To find the share of N replaced by C at which ZrHf3N4 (I4/mmm) has a lattice parameter a of 4.510 Å (within 0.001 Å), I ran a series of PET-OMAD-S calculations with UPET 0.3.1. Runs are only possible at 0, 6.25, 12.5 and 25 %, so the answer has to come from one of those settings.

The first run, at 12.5 %, gives 4.524 Å. The value is above the target. With only one run there is no way to know which direction helps, so a second calculation at 25 % follows and yields 4.534 Å.

The last step went the wrong way, so the next run is on the other side, at 6.25 %, giving 4.517 Å. The direction was right, but the step was too small. Going further, to 0 %, yields 4.510 Å. That meets the target within the tolerance, so we can stop here.